# A crystal with a chosen density among crystals of three elements

Which of 11 crystals of three elements has a density of 3.505 g/cm³, within 0.400 g/cm³? The density is calculated for one candidate at a time with PBE in VASP 6.6.1.

The table below gives the known mean atomic mass of every candidate.

| candidate | structure | mean atomic mass (u) |
|---|---|---|
| HgPbTe2 | P-4m2 | 166 |
| TaNbW | P3m1 | 153 |
| Li4FeF7 | F-43m | 18 |
| Ru8SiGe3 | P-6m2 | 88 |
| Ni5Pd3Si8 | Cm | 52 |
| ZrWTe8 | P422 | 130 |
| HfNb4C5 | R-3m | 61 |
| Ta3NbCo8 | R3m | 92 |
| MoTeO6 | Cmcm | 40 |
| TaCoRu2 | P4/mmm | 111 |
| Fe3Co2O5 | R-3m | 37 |

For crystals of three elements, previous calculations show a trend: the mean atomic mass and the density mostly rise together. A higher mean atomic mass therefore suggests a higher density.

For TaNbW, calculated first, the result is 14.108 g/cm³.

Since the value exceeds the target, Li4FeF7 follows, with a lower mean atomic mass of 18 u. It yields 2.430 g/cm³.

A straight line through the last two results puts the target at a mean atomic mass of about 30 u. Of the remaining candidates, Fe3Co2O5 comes nearest, with 37 u, and it gives 6.155 g/cm³.

No crystal meeting the condition was found in three runs. Taken together with the guiding rule, the results narrow the wanted mean atomic mass to the interval between 18 u and 37 u. The untried candidates all lie outside it, so the search ends. The closest value obtained was 2.430 g/cm³, for Li4FeF7.